Search over pressure for the lattice parameter a of AlB3N4 (Imm2)

Goal: find the pressure at which the lattice parameter a of AlB3N4 (Imm2) reaches 2.628 Å, within 0.001 Å. Calculated with PET-MAD-S 1.6+D3(BJ) in UPET. The available settings are 0, 1.5, 3 and 6 GPa. Nothing in between can be run.

Started at 6 GPa. Result: 2.604 Å. The result is too low. From physics, pressure usually shortens the lattice parameters. So the search goes to 3 GPa. It gives 2.614 Å. By a straight line through the last two points, the target lies at about -1.2 GPa. The run at 0 GPa, the closest setting available, gives 2.628 Å. The result is within the tolerance. The search is finished after three runs.